**Searching among point defects in crystals that contain carbon for a crystal with a chosen substitution energy**

Calculations at the MACE-MPA-0 level in MACE are used here to find, one by one, which of 15 point defects in crystals that contain carbon has a substitution energy of -2.58 eV, within 0.40 eV.

Each candidate's change in volume per atom, taken from earlier calculations, appears in the following table.

| candidate | crystal structure | defect | change in volume (%) |
|---|---|---|---|
| Zr3CN2 | P-3m1 | Pb-doped, cell of 24 atoms | 2.64 |
| ZrNbC2 | R-3m | Ta-doped, cell of 28 atoms | -0.17 |
| Ta2GaC | P6_3/mmc | W-doped, cell of 32 atoms | -0.63 |
| Si2SnC3 | Cm | P-doped, cell of 24 atoms | 0.02 |
| HfTi2CN2 | I4/mmm | Pb-doped, cell of 30 atoms | 4.02 |
| CaZnC2O6 | R-3 | Ga-doped, cell of 40 atoms | 3.87 |
| SnC | P3m1 | N-doped, cell of 24 atoms | 0.40 |
| ZrTa4C5 | I4/m | Ge-doped, cell of 30 atoms | 3.37 |
| KCSN | Pbcm | P-doped, cell of 32 atoms | 2.55 |
| Hf2Ti2CN3 | P4/mmm | O-doped, cell of 32 atoms | 0.58 |
| Cr23C6 | Fm-3m | W-doped, cell of 29 atoms | 1.17 |
| Ti2Si3C5 | Cm | N-doped, cell of 30 atoms | -0.94 |
| Ti2CN | R-3m | B-doped, cell of 28 atoms | 0.78 |
| Ta3Nb2C5 | R-3m | Zr-doped, cell of 40 atoms | 0.58 |
| HfSi4C5 | I-4 | B-doped, cell of 40 atoms | 0.54 |

The choice of candidates draws on earlier results for point defects in crystals that contain carbon, in which those with a larger change in volume per atom mostly show a higher substitution energy.

The first candidate is W-doped Cr23C6, with a substitution energy of 1.09 eV.

Since the result is too high, N-doped Ti2Si3C5 is chosen next for its smaller change in volume per atom of -0.94 %, and it gives -2.69 eV.

That matches -2.58 eV closely enough, so the search stops after two runs.